At which uniaxial strain along z does the pressure of Nb (bcc) reach 1.0 GPa, within 0.2 GPa? We answer this with calculations using r2SCAN in the unnamed plane-wave code. Runs are available at -3, -2.5, -2, -1.5, -1 and -0.5 % and at no other settings.

Our starting point is -2.5 %, which gives 4.6 GPa.

A value that is too high can be corrected with some basic physics: stretching a crystal lowers the pressure in it. So we move to -2 %. This gives 3.7 GPa.

A linear estimate from the last two runs points to about -0.50 %. The nearest setting available is -0.5 %, and there the result is 0.9 GPa.

This is within the tolerance of the target, so the search ends here after three runs.